### Search among crystals of space group I4/mmm for a set volume per atom

This memo tracks a search over 8 crystals of space group I4/mmm. Target volume per atom: 19.506 Å³, within 0.500 Å³. Runs use PBE in VASP, one crystal at a time. The table lists the known mean atomic mass of each candidate.

\begin{tabular}{lr}
\hline
candidate & mean atomic mass (u) \\
\hline
Zr2Zn & 83 \\
Cs5Sr2Bi3 & 147 \\
In2Cu & 98 \\
K2Ni5Sn3 & 73 \\
ZrBe12 & 15 \\
Pd2Pt & 136 \\
Pd5B & 90 \\
In3Sn & 116 \\
\hline
\end{tabular}

Earlier results for crystals of space group I4/mmm show that a higher mean atomic mass mostly goes with a larger volume per atom. This guides the choice.

1. Start: In3Sn, with a volume per atom of 27.714 Å³.
2. The result is above target. We move to a lower mean atomic mass and pick In2Cu (98 u). Result: 21.074 Å³.
3. Linear estimate from the last two results: mean atomic mass near 94 u. Closest remaining candidate: Pd5B, at 90 u. Result: 14.286 Å³.

Search closed. Based on the results so far and the search rule, the target crystal should have a mean atomic mass between 90 u and 98 u. No untried candidate falls in that range. The closest result was that of In2Cu, at 21.074 Å³.